Target: an effective electron mass of 0.29 mₑ within 0.01 mₑ. Candidates: 12 sheets that contain tellurium. Calculations: PBE+D3(BJ), CP2K 2026.2, one at a time.

Earlier calculations give the following values of minimum direct gap for the candidates.

| candidate | form | minimum direct gap (eV) |
|---|---|---|
| BiSb3Te6 | single layer | 0.941 |
| GaInTeSe | 3 layers | 0.711 |
| Sb2Te3 | single layer | 0.962 |
| Al2TeSe | 3 layers | 1.241 |
| BiSb5Te9 | 2 layers | 0.419 |
| BiSbTe3 | 2 layers | 0.503 |
| GaIn3Te2Se2 | 2 layers | 0.776 |
| GaTe | single layer | 1.881 |
| Ga2TeSe | 2 layers | 1.309 |
| Sb6Te6Se2S | single layer | 0.911 |
| In4TeSe2S | single layer | 1.432 |
| BiSb3Te2Se4 | 2 layers | 0.527 |

In earlier results for sheets that contain tellurium, the effective electron mass is mostly larger where the minimum direct gap is larger. This is used to select among the candidates.

For BiSb3Te6, the first candidate, the effective electron mass is 0.10 mₑ. Below the target, so the choice moves to a larger minimum direct gap. GaTe (1.881 eV) gives 0.28 mₑ. The target is 0.29 mₑ, and this crystal meets it. Total: two runs.